## A target mean nearest-neighbour distance among crystals of four elements

Among 13 crystals of four elements, the aim is to find one with a mean nearest-neighbour distance of 2.201 Å, within 0.010 Å, by calculating the mean nearest-neighbour distance with RPBE in the unnamed code for one candidate after another.

Each candidate's mean atomic mass is known beforehand and appears in the table below.

```
candidate           mean atomic mass (u)
KSc2TaO6 (P4mm)                       41
GaIn2Sb2As (P3m1)                    103
ZrTiNbN3 (I4mm)                       46
Ba2MnMoO6 (I4/mmm)                    52
CoCuSbP (P3m1)                        69
KTi2TaO6 (P4mm)                       41
TiWPC (R3m)                           69
Ni2Pt2Si3Ge (Pm)                      83
Ba2FeMoO6 (Fm-3m)                     52
Ba2CoMoO6 (Fm-3m)                     53
TiWBC (R3m)                           64
NbV2B2C (P-3m1)                       38
TiWCN (R3m)                           64
```

The choice is guided by earlier results for crystals of four elements: in these, a higher mean atomic mass mostly comes with a larger mean nearest-neighbour distance.

First comes KSc2TaO6, with a mean nearest-neighbour distance of 2.078 Å. Too low a result calls for a higher mean atomic mass, and Ba2CoMoO6, with 53 u, gives 2.165 Å. With the result below the target, TiWBC is chosen for its higher mean atomic mass of 64 u. It gives 2.203 Å. Since this is within the tolerance of the target value, this crystal is the one that was looked for, found after three runs.